Picking, from crystals of three elements, a crystal with a chosen maximum zone-centre phonon frequency without LO shift

Suppose a maximum zone-centre phonon frequency without LO shift of 500.11 cm⁻¹ is required, within 10.00 cm⁻¹. Which of 13 crystals of three elements provides it? We calculate candidates one at a time, using SevenNet with SevenNet-0. Before starting, we collect the volume per atom of each candidate from earlier calculations in a table.

| candidate | volume per atom (Å³) |
|---|---|
| Sr3EuSi8 (R32) | 23.13 |
| TaNbO4 (Cmmm) | 12.14 |
| AlAuTe2 (P3m1) | 31.24 |
| ScHgF4 (R-3m) | 14.73 |
| TiCu2Mo (P-6m2) | 14.11 |
| Cu4SO (P-43m) | 15.62 |
| ScGaO3 (R32) | 11.00 |
| HgRuP2 (R3m) | 21.24 |
| ZrHf2O6 (Immm) | 11.05 |
| Li3TaO4 (I4/mmm) | 9.32 |
| VW2Si6 (Fmmm) | 13.42 |
| AlCoCu (P3m1) | 12.33 |
| NiAgIr2 (P4mm) | 14.30 |

Since earlier results for crystals of three elements show that a larger volume per atom mostly comes with a lower maximum zone-centre phonon frequency without LO shift, the volume per atom serves as a guide.

1. For Li3TaO4, the first candidate, the result is 674.64 cm⁻¹.
2. To bring the value down, Cu4SO is calculated (volume per atom 15.62 Å³, larger): 547.08 cm⁻¹.
3. To bring the result down, the search picks a crystal with a larger volume per atom: HgRuP2 (21.24 Å³). It gives 383.65 cm⁻¹.

Taken together, the results so far and the rule that guided the search place the wanted crystal at a volume per atom between 15.62 Å³ and 21.24 Å³. None of the untried candidates falls in that interval, so the search ends here without a match. The closest result was that of Cu4SO, at 547.08 cm⁻¹.